The aim is to find the share of O replaced by Se at which the lattice parameter c of MgZnO2 (P-6m2) reaches 5.63 Å, within 0.04 Å. This is determined by calculations with PBEsol+D3 in SIESTA. The setting can take only the values 0, 16.7, 66.7, 83.3 and 100 %, and no others are available for calculation.

The initial run is made at 0 % and gives 4.25 Å. The value from the first run was too low, and that run already used an extreme setting. So the search can only go one way. 16.7 % comes next and gives 4.52 Å. A straight line through the last two runs reaches the target at about 85 %. The nearest available setting, 83.3 %, gives 5.54 Å. Since the last step moved toward the target without reaching it, the setting is taken further, to 100 %, giving 5.64 Å. As this is within the tolerance of the target value, no further runs were made. The search required four runs.